We look for the biaxial strain in the (0001) plane that brings the density of TiCrO3 (R32) to 4.79 g/cm³, within 0.01 g/cm³, using PBE calculations in Quantum ESPRESSO. The accessible settings are limited to 0, +1, +2 and +3 %.

Starting at +2 %, the result is 4.74 g/cm³. So far the value is too low, and stretching a crystal usually lowers its density. Hence the next run uses 0 %. Result: 4.84 g/cm³. A straight line through the last two runs reaches the target at about +1.0 %. The nearest available setting is +1 %, which gives 4.79 g/cm³. This matches the target of 4.79 g/cm³ within the tolerance, so the search ends after three runs.